At which strain along [11-20] under uniaxial stress does the minimum direct gap of WTeSe (P6_3mc) come to 1.33 eV, within 0.01 eV? We answer this with PBE+D3(BJ) calculations in GPAW. The workflow supports runs at -1, 0, +1 and +2 % and at no other settings.

At -1 %, the first run gives 1.43 eV. A first run at the outermost setting gave a value that was too high. The only way to go from there is toward the other end, so we tried +1 % next and got 1.33 eV. That is inside the tolerance for a target of 1.33 eV, so we stop after two runs.